The question here is which of 15 crystals that contain silicon has a shear modulus of 63.41 GPa, within 4.00 GPa. The shear modulus is calculated one candidate at a time with SevenNet-0+D3(BJ) in SevenNet 0.13.0.

The volume per atom of each candidate is already known from earlier calculations and is listed in the table below.

| candidate | volume per atom (Å³) |
|---|---|
| Zn4SiSnO8 (F-43m) | 10.9 |
| SiGe5N8 (F-43m) | 9.8 |
| Cd4SiSnO8 (F-43m) | 13.1 |
| Hf2SiSnO8 (Cmm2) | 11.3 |
| TiSi3Sn2O12 (P2) | 15.1 |
| Hf4SiGeSn2O16 (Pmmm) | 11.5 |
| TiSiO4 (P2) | 15.8 |
| Na3AlSiSe (Ima2) | 24.0 |
| Hf2SiSnO8 (I-4m2) | 12.0 |
| Be2SiSnN4 (Ama2) | 9.6 |
| Li8SiGeO8 (Amm2) | 9.2 |
| In4Si3GeO14 (R-3m) | 10.0 |
| HfSi5N8 (F-43m) | 9.2 |
| Mg2TiSiO6 (R3) | 9.5 |
| Mg4Zr2SiSnN8 (P1) | 13.2 |

Earlier results for crystals that contain silicon show that those with a larger volume per atom mostly have a lower value of the shear modulus. This was used to guide the choice of candidates.

The first candidate is HfSi5N8, and its shear modulus comes out as 104.97 GPa. Since the result is above the target, a crystal with a larger volume per atom is chosen next. This is Mg4Zr2SiSnN8, whose volume per atom is 13.2 Å³, and it gives 52.34 GPa. A straight line through the two latest results points to a volume per atom near 12.4 Å³. The remaining candidate closest to this is Hf2SiSnO8 (I-4m2) (12.0 Å³). The calculation yields 65.36 GPa. This result is close enough to the target of 63.41 GPa, so the search ends with this crystal after three runs.